The question is simple: for which pressure does the density of Si3GeC2 (P3m1) come to 4.078 g/cm³, within a margin of 0.009 g/cm³? Calculations with PBEsol in Quantum ESPRESSO supply the answer. Only certain settings are open to the calculations here, namely 0, 2, 4 and 8 GPa.

We begin at 0 GPa, which yields 3.902 g/cm³. So far the value is too low. Since pressure raises the density, the next setting to try is 2 GPa, which gives 3.953 g/cm³. On a straight line through the last two points, the target falls at about 6.9 GPa. The closest setting we can use is 8 GPa, and it yields 4.076 g/cm³. That is within the tolerance, so the search stops here.